The question is at which pressure the band gap of SrCN2 (R-3m) reaches 3.162 eV, within 0.010 eV. We answer it with LDA calculations in Quantum ESPRESSO 7.5. One thing to keep in mind: the structures were relaxed beforehand with a different method, PBEsol. We can only run the calculation at a fixed set of settings, namely 0, 2, 4, 6 and 8 GPa.

We start at 0 GPa and get 2.946 eV. So the opening run was at the edge of the range, and it gave too low a value. There is no room to go further out, which means every remaining candidate is on one side. We take 4 GPa next and get 3.092 eV. A linear estimate from the last two points puts the target near 5.9 GPa. So we go to 6 GPa, the closest available setting, and get 3.159 eV. That meets the target of 3.162 eV within the tolerance. The search took three runs in total.